Crystals of two elements with a desired degree of spin polarisation near the Fermi level

Which of 10 crystals of two elements has a degree of spin polarisation near the Fermi level of 80.67 %, within 3.00 %? We calculate the degree of spin polarisation near the Fermi level one candidate at a time with PBE in CP2K. Previously calculated volumes per atom of the candidates are given below.

```
candidate           volume per atom (Å³)
MnTe (NiAs type)                    24.2
FeO (rock salt)                     10.0
AuIr (WC type)                      16.1
ZrCu (CsCl type)                    17.5
TiS (zinc blende)                   20.4
CrN (rock salt)                      9.1
MnNi (P4/mmm)                       12.4
MnPd (CsCl type)                    15.3
FeNi (CsCl type)                    11.7
FeNi3 (Cu3Au type)                  11.3
```

Among crystals of two elements, a larger volume per atom has mostly gone with a lower degree of spin polarisation near the Fermi level in earlier results, and this guides the search.

AuIr is tried first, with a degree of spin polarisation near the Fermi level of 11.64 %. The result falls short of the target. Next is CrN, with a smaller volume per atom of 9.1 Å³, which yields 78.40 %. This crystal meets the target of 80.67 %, ending the search after two runs.